Calculations with LDA, performed in Quantum ESPRESSO 7.5, are used to determine the strain along [111] under uniaxial stress at which ZnS (zinc blende) attains a density of 4.341 g/cm³, within 0.004 g/cm³. The admissible settings for a run are limited to -2, -1, 0, +1 and +2 %.

Starting at 0 %, the calculation gives 4.362 g/cm³. At this stage the result was too high. It is known that stretching a crystal usually lowers its density. Accordingly, the search moved to +2 %, where the calculated value was 4.318 g/cm³. A straight line through the last two runs reaches the target at about +1.0 %. The nearest available setting, +1 %, gives 4.340 g/cm³. This result lies within the tolerance, and the search ended.